### Finding the biaxial strain in the (100) plane that gives Sr2TiO4 (I4/mmm) the wanted strain normal to the plane

The question for Sr2TiO4 (I4/mmm) is which biaxial strain in the (100) plane puts its strain normal to the plane at -0.590 %, allowing 0.070 % either way. We find out with PBEsol calculations in SIESTA. Calculations were possible only at -1.5, -0.75, +0.75 and +1.5 %.

The search begins at -1.5 %, with a result of 0.871 %. The value so far is too high. Since a crystal that is stretched in a plane usually gets thinner across it, the next setting should lie on the side that corrects this, so we try -0.75 %, which gives 0.425 %. A straight line through the last two runs reaches the target at about +0.96 %. The nearest available setting is +0.75 %, which gives -0.388 %. That moved in the right direction, though not far enough. The next run is further on, at +1.5 %, with -0.756 %. Neither +0.75 % nor +1.5 % brings the result within the tolerance, although the target of -0.590 % lies between the two, and no setting sits between them. The best we can do is +1.5 %, which gives -0.756 %. Drawing a straight line between the two results, the target would be reached at about +1.16 %.